Our aim was to tune the strain along [100] under uniaxial stress until the minimum direct gap of GeSnO4 (Cmmm) came within 0.01 eV of 0.54 eV. All runs were done in VASP with PBE. Only the settings -0.8, 0, +0.8 and +1.6 % were possible for the runs.

The first run, at −0.8 %, gives 0.68 eV.
The value from the first run, at the extreme setting, was too high. With only one direction left to go, we moved on to +0.8 %. This run gave 0.58 eV.
Drawing a straight line through the last two results puts the target near +1.44 %, so we ran the closest available setting, +1.6 %, and got 0.54 eV.
We stopped here, since this result is within the tolerance. In total the search took three runs.